## Finding the biaxial strain in the (0001) plane that gives TaCd2BiO6 (R-3) the wanted minimum direct gap

The aim is to find the biaxial strain in the (0001) plane at which TaCd2BiO6 (R-3) reaches a minimum direct gap of 2.27 eV, to within 0.01 eV. We use PBE calculations, run in SIESTA. The settings we can compute are limited to -3, -2, -1 and 0 %.

We start at 0 %, which gives 2.01 eV.

A first run at the outermost setting gave a value that was too low. The only way to go from there is toward the other end, so we tried −1 % next and got 2.12 eV.

A straight line through the last two runs reaches the target at about −2.4 %. The nearest available setting is −2 %, which gives 2.23 eV.

The last step went the right way but not far enough, so we go further, to −3 %. That gives 2.27 eV.

That falls within the tolerance, which finishes the search after four runs.